Locating a given formation energy among crystals of space group Cm

The question addressed was which of 9 crystals of space group Cm would have a formation energy of -0.4485 eV/atom with a tolerance of 0.0900 eV/atom. Calculations with SevenNet-l3i5 in SevenNet were performed on one candidate at a time. Previously calculated values of the mean nearest-neighbour distance for the candidates were as follows.

```
candidate,mean nearest-neighbour distance (Å)
AlBN2,1.60
AlGaIn2P4,2.44
LuAlGa2O6,1.87
Ga5Sb2PN2,2.16
Hg4TeSeS2,2.65
MgCdTe2,2.83
AlGaO3,1.84
MnFe2Ni2Pd,2.44
Cr3WMo2N6,2.06
```

For crystals of space group Cm, previous results indicated that the mean nearest-neighbour distance and the formation energy mostly rose together, those with a larger mean nearest-neighbour distance having a higher formation energy. This informed the selection.

The first calculation, for Hg4TeSeS2, yielded -0.1371 eV/atom. Being too high, the result led to the choice of AlGaIn2P4, a crystal with a smaller mean nearest-neighbour distance of 2.44 Å, which yielded -0.3775 eV/atom. The value agreed with the target of -0.4485 eV/atom, so this crystal was taken as the one sought.